Calculations with PBE in VASP are used to find the pressure at which Na (bcc) has a Drude plasma energy of 6.85 eV, to within 0.05 eV. No settings other than 0, 2, 4 and 6 GPa were considered in the runs.

At 0 GPa, the first run yields 6.03 eV. A value that is too low was obtained in the first run, which used the extreme setting. Only one side is therefore left, and 4 GPa is run next, giving 6.88 eV. This result lies within the tolerance, so no further runs are made. Interpolation between the runs places exactly 6.85 eV at about 3.86 GPa.